**Search over pressure for a target density in Cs2PdC2 (P-3m1)**

For Cs2PdC2 (P-3m1), the goal is a density of 4.513 g/cm³ within 0.020 g/cm³, and the pressure that gives it is sought through PET-OMat-S calculations in UPET 0.3.1. Runs are possible at 0, 0.5, 1 and 2 GPa only, so the answer has to be one of these settings.

A first run is made at 2 GPa and gives 4.668 g/cm³. With the value too high, the choice of the next setting follows from the fact that pressure raises the density. It is 0.5 GPa, with a result of 4.423 g/cm³. Drawing a straight line through the last two results puts the target at about 1.05 GPa. Of the available settings, 1 GPa is nearest, and it gives 4.511 g/cm³. This is within the tolerance, and the search ends after three runs.